In this part I wanted to find out which of 8 crystals that contain aluminium has a band gap of 0.7 eV, within 0.1 eV. I calculated the band gap for one candidate at a time with SOGGA in VASP. For each candidate, the formation energy is known from earlier calculations, as shown in the following table.

\begin{tabular}{lrr}
\hline
candidate & structure & formation energy (eV/atom) \\
\hline
Al3GaIn2As6 & P3m1 & -0.2391 \\
MnAl2Re3 & Amm2 & -0.2293 \\
AlIn3Se4 & Pm-3m & -0.3727 \\
Al3GaIn2Sb6 & P3m1 & -0.0114 \\
Al3GaIn2P6 & P3m1 & -0.3238 \\
Al3GaIn2N6 & P3m1 & -0.7387 \\
YAlO3 & R-3c & -3.3725 \\
Mg2AlCuSe4 & I-42m & -0.8233 \\
\hline
\end{tabular}

Among crystals that contain aluminium, a higher formation energy mostly goes with a smaller band gap, according to earlier results. This helped me decide which candidate to try. My first calculation was for Al3GaIn2As6, with a result of 0.3 eV. This was too low, so I chose a crystal with a lower formation energy next: AlIn3Se4, whose formation energy is -0.3727 eV/atom. It gave 0.0 eV. For AlIn3Se4, the value went in the wrong direction, which shows that the formation energy alone does not decide the result. I kept on with the search. To bring the result up, I went to Mg2AlCuSe4, which has a lower formation energy (-0.8233 eV/atom). Its result was 1.4 eV. A straight line through the last two results puts the target at a formation energy of about -0.5980 eV/atom. Of the candidates left, Al3GaIn2N6 (-0.7387 eV/atom) comes nearest, and it gave 0.7 eV. This crystal matches the target of 0.7 eV within the tolerance, which ended my search.